The task is to find the share of S replaced by Se at which PbS (rock salt) has a Debye temperature of 183.1 K, to within 1.0 K. The calculations use MACE-MPA-0 in MACE. For this question, results exist at 0, 25, 50, 75 and 100 % only.

At 25 %, the starting point, the result is 195.8 K. Since the result is too high and a single run gives no direction, the next calculation is at 75 %. The result is 182.7 K. This meets the target within the tolerance, and the search stops after two runs.